For MgGeO2 (Amm2), the pressure giving a minimum direct gap of 1.39 eV (within 0.01 eV) is determined by a series of PBEsol runs in VASP. No settings other than 0, 5, 10 and 15 GPa were considered in the runs.

At 5 GPa, the first run yields 1.33 eV. The value is too low. Since one run does not show which way to go, a second run is made at 0 GPa, giving 1.38 eV. The target is thus met within the tolerance after two runs.